Which pressure gives Li2TiGeO5 (P4/nmm) a minimum direct gap of 4.14 eV, within 0.01 eV? This is found by calculation, with PBEsol in PySCF 2.15.1. Calculations are limited to 0, 5, 10 and 15 GPa.

The first run, at 0 GPa, gives 3.85 eV. 5 GPa comes next and gives 3.96 eV. The opening run, made at the end of the range, came out too low, which left only one direction to search.

Drawing a straight line through the last two results puts the target near 13.2 GPa. At 15 GPa, the nearest available, the value is 4.14 eV. This is close enough, and the search ends.

All runs described above, in the order they were made:

```
pressure (GPa)  minimum direct gap (eV)
0                                  3.85
5                                  3.96
15                                 4.14
```